### Selection of a crystal with a given minimum direct gap from films that contain oxygen

For 11 films that contain oxygen, the minimum direct gap is computed one by one with r2SCAN using the unnamed code, until a value of 1.595 eV within 0.060 eV is found. The table below lists the candidates together with their mean nearest-neighbour distance, as obtained in earlier calculations.

| candidate | crystal structure | film | mean nearest-neighbour distance (Å) |
|---|---|---|---|
| K2SeBr2O5(11-20) | – | 12 Å, Se at the surface | 1.957 |
| Li2TaNbO6(11-20) | R-3 | 7.7 Å | 1.918 |
| AlGaTeO6(100) | P-42_1m | 4.6 Å | 1.800 |
| SiO2(101) | P4_12_12 | 12.3 Å | 1.614 |
| Li2O(311) | antifluorite | 5.5 Å | 1.770 |
| SnO2(100) | rutile | 7.2 Å | 2.019 |
| CdSnO3(11-20) | R-3 | 11.0 Å | 2.065 |
| Zr5Ti5S2O18(100) | – | 10 Å, S at the surface | 1.959 |
| PbSO3(010) | P2_1/m | 8.0 Å | 1.728 |
| PbO2(010) | Pbcn | 5.9 Å | 2.104 |
| ZrSO(100) | P4/nmm | 10.7 Å | 2.308 |

The choice is guided by earlier results for films that contain oxygen, in which the minimum direct gap is mostly smaller where the mean nearest-neighbour distance is larger. The first crystal calculated is K2SeBr2O5(11-20), with a minimum direct gap of 2.687 eV. The value exceeds the target. Next, PbO2(010) is chosen for its larger mean nearest-neighbour distance (2.104 Å), and 0.821 eV is obtained. A straight line through the last two results puts the target at a mean nearest-neighbour distance of about 2.043 Å. Of the candidates left, CdSnO3(11-20) comes nearest, at 2.065 Å. It gives 1.613 eV. CdSnO3(11-20) meets the target with 1.613 eV, after three runs.